### Finding the biaxial strain in the (001) plane that gives Sn6Te2Se3S (C2/m) a chosen in-plane stress

Using PET-OMat-S in UPET, I searched for the biaxial strain in the (001) plane at which Sn6Te2Se3S (C2/m) has an in-plane stress of 0.710 GPa, with a tolerance of 0.100 GPa. Only a fixed set of settings was available for the calculations, namely -2.4, -1.2, +1.2 and +2.4 %, so the answer has to be one of these.

The search began with a run at −1.2 %, giving −0.724 GPa. It is known that more stretching needs more tensile stress. As the result up to this point was too low, this pointed towards +2.4 %, which gave 1.442 GPa.

A linear estimate based on the last two runs gives about +1.2 %. The nearest available setting is +1.2 %, and there the result is 0.720 GPa. This lies close enough to the target of 0.710 GPa, and the search was therefore stopped after three runs.